Finding the biaxial strain in the (010) plane that gives ZnSe2C2 (Pc) a target volume per atom

At which biaxial strain in the (010) plane does the volume per atom of ZnSe2C2 (Pc) come to 14.78 Å³, within 0.05 Å³? Calculations with PBEsol in Quantum ESPRESSO 7.5 answer the question. For this question, the data set offers runs at -2.4, -1.2, 0, +1.2 and +2.4 % and nowhere else.

The search begins at 0 %, which gives 15.10 Å³. The current value is too high, and stretching a crystal usually gives it more volume. The search therefore continues with -2.4 %, where it finds 14.63 Å³.

From a linear estimate through the last two points, the target lies near -1.6 %. We take -1.2 %, the nearest setting, and get 14.87 Å³. Between -2.4 % and -1.2 % the result passes the target of 14.78 Å³, but both values stay outside the tolerance and no further setting is available. The best result is 14.87 Å³, at -1.2 %. A straight line through the two results reaches the target at about -1.7 %.